Among 11 crystals of space group P-3m1, you look for a volume per atom of 10.410 Å³, with a tolerance of 0.800 Å³. The calculations run one by one in VASP with r2SCAN+rVV10. You start from the known mean atomic masses of the candidates, listed below.

```
candidate	mean atomic mass (u)
Ge2P2Te5	93.9
BSbAs2	70.6
BSbP2	48.6
SiSn	73.4
BSbN2	40.1
NiH2O2	18.5
TiSn2Se4S2	73.9
TiMo2Se4S2	68.9
GeBi4Te6S	142.2
MgH2O2	11.7
Ti3SbO2	49.6
```

The choice follows a trend from earlier results for crystals of space group P-3m1. Where the mean atomic mass is higher, the volume per atom is mostly larger as well. The search begins with NiH2O2. The calculation yields a volume per atom of 7.436 Å³. Too low, so you choose BSbP2, whose mean atomic mass is higher at 48.6 u. The calculation gives 18.195 Å³. The last two points suggest, on a straight line, a mean atomic mass of roughly 26.8 u. Among the remaining crystals BSbN2 is closest, at 40.1 u. Its result is 13.993 Å³. None of the untried candidates has a mean atomic mass between 18.5 u and 40.1 u, the range that the results and the search rule point to. The search therefore ends without a match after three runs. The closest value comes from NiH2O2: 7.436 Å³.